## Selecting a crystal by band gap from among crystals that contain carbon

The aim is to find, among 11 crystals that contain carbon, one with a band gap of 0.729 eV within 0.100 eV. Candidates are calculated one by one using HSEsol in VASP. These calculations start from structures that had already been relaxed with PBEsol.

The mean atomic mass of each candidate is already known and is listed below.

| candidate | structure | mean atomic mass (u) |
|---|---|---|
| Si3PbC4 | P3m1 | 42.44 |
| SnC | P3m1 | 65.36 |
| Na2PtC2 | P-3m1 | 53.02 |
| Si3SnC4 | P3m1 | 31.38 |
| NiCN2 | Cmcm | 24.68 |
| Al6SeC3S2 | P31m | 28.42 |
| SrMnCO2 | Pmmm | 37.31 |
| Si5Sn2C | Cmm2 | 48.73 |
| MgScGaC2 | P-4m2 | 32.60 |
| Al2CO | P-6m2 | 20.49 |
| Al4C3 | R-3m | 20.57 |

The choice of candidate is guided by earlier results for crystals that contain carbon: in these, the mean atomic mass and band gap mostly move in opposite directions, so a higher mean atomic mass points to a smaller band gap. The first candidate is Al4C3, with a calculated band gap of 2.145 eV. Since the value is too high, Si3PbC4 is tried next because of its higher mean atomic mass of 42.44 u. Its result is 1.204 eV. The last two results, joined by a straight line, indicate a mean atomic mass of around 53.48 u. The closest candidate still available is Na2PtC2 (53.02 u). Its result is 0.770 eV. That matches the target within the tolerance, and the search stops.